Runs with LDA in CP2K 2026.2 are used to find a crystal with an effective hole mass of 0.22 mₑ, within 0.01 mₑ. There are 8 crystals that contain silicon to choose from, and they are calculated one at a time. The crystal structures had been relaxed with HSE06 before these calculations. Previous calculations provide the band gap of all candidates. The table below lists them.

\begin{tabular}{lr}
\hline
candidate & band gap (eV) \\
\hline
Cd2SiSnP4 (I-4) & 1.024 \\
Si3Ge4SnC8 (Fmm2) & 1.639 \\
SiGe4Sn3C8 (Fmm2) & 1.518 \\
MgSiSb2 (I-42d) & 0.916 \\
MgSiSbAs (P-4) & 1.052 \\
CdSiP2 (I-42d) & 1.281 \\
MgSiSbAs (I2\_12\_12\_1) & 0.731 \\
MgSiAs2 (I-42d) & 1.435 \\
\hline
\end{tabular}

Among crystals that contain silicon, a larger band gap mostly goes with a larger effective hole mass. The search uses this to pick candidates.

The first candidate is MgSiSbAs (P-4). Its effective hole mass comes out as 0.18 mₑ.

The value is below the target. The next candidate should have a larger band gap. MgSiAs2 has 1.435 eV, and it gives 0.22 mₑ.

This is within the tolerance. This crystal is the one sought.